The aim is to find, among 13 crystals that contain lead, a crystal whose minimum direct gap is 2.0 eV to within 0.1 eV. Candidates were calculated one after another using LDA in Quantum ESPRESSO. All calculations start from structures relaxed with PBEsol.

For every candidate, the mean atomic mass is known beforehand and given below.

<table>
<tr><th>candidate</th><th>structure</th><th>mean atomic mass (u)</th></tr>
<tr><td>HfTiPb2O6</td><td>Pmm2</td><td>73.68</td></tr>
<tr><td>Sr2HfPbO6</td><td>P4/mmm</td><td>65.69</td></tr>
<tr><td>Pb3TeSeS</td><td>I4mm</td><td>143.37</td></tr>
<tr><td>BaTi2PbO6</td><td>I4mm</td><td>53.63</td></tr>
<tr><td>Ba3Ta2PbO9</td><td>P-3m1</td><td>75.01</td></tr>
<tr><td>Cd3PbSe4</td><td>R3m</td><td>107.54</td></tr>
<tr><td>PbH2O2</td><td>Cm</td><td>48.24</td></tr>
<tr><td>CsPbIBr2</td><td>P4/mmm</td><td>125.36</td></tr>
<tr><td>ZrSnPb2O6</td><td>I4/m</td><td>72.03</td></tr>
<tr><td>CaHf2PbO6</td><td>Amm2</td><td>70.03</td></tr>
<tr><td>Sc2ZrPbO6</td><td>R32</td><td>48.43</td></tr>
<tr><td>ZrAl2PbO6</td><td>P4/mmm</td><td>44.84</td></tr>
<tr><td>Pb5Te4S</td><td>C2/m</td><td>157.85</td></tr>
</table>

In earlier results for crystals that contain lead, crystals with a higher mean atomic mass have mostly shown a smaller minimum direct gap. This observation is used to choose among the candidates.

For Sr2HfPbO6, the first candidate, the calculated minimum direct gap is 1.3 eV. The value lies below the target. ZrAl2PbO6, whose mean atomic mass is lower at 44.84 u, is therefore calculated next and gives 2.6 eV. Linear estimate from the last two points: target at a mean atomic mass of about 54.46 u. Closest remaining candidate: BaTi2PbO6, at 53.63 u. Result: 2.0 eV. This crystal meets the target within the tolerance and is the one sought.